Zr3HfO8 (C222): reaching a target volume per atom by varying the biaxial strain in the (001) plane

For Zr3HfO8 (C222), the task is to find the biaxial strain in the (001) plane at which the volume per atom comes to 15.08 Å³, give or take 0.01 Å³. The runs were done with MACE-MPA-0 in MACE. Keep in mind that we can only run the calculations at 0, +0.75, +1.5 and +2.25 %, so the answer has to be one of those settings.

I started at 0 %, which gives 14.82 Å³. The current result is too low, and stretching a crystal usually gives it more volume. Putting those two together, the next setting to try was +0.75 %. It gave 14.91 Å³.

A straight line through the last two runs reaches the target at about +2.17 %. The nearest setting available is +2.25 %, which gives 15.07 Å³. This is close enough to the target of 15.08 Å³, and the search ends after three runs.